Tuning the minimum direct gap of Mg2SeS (P3m1) by pressure

Target: a minimum direct gap of 4.4 eV for Mg2SeS (P3m1), within 0.1 eV. The setting varied is pressure, and the minimum direct gap is calculated with G0W0@LDA using ABINIT 10.8.3. Before these calculations, all structures were relaxed using PBE. Only the following settings can be checked: 0, 2, 4 and 6 GPa.

Run 1 was made at 0 GPa and gave 3.9 eV.

Too low at the extreme setting means every candidate left lies on one side of it. The next run uses 4 GPa and returns 4.2 eV.

The next setting comes from a straight line through the last two runs, which hits the target at roughly 6.7 GPa. Nearest available is 6 GPa, with 4.4 eV.

Since this is within tolerance, the search ends after three runs.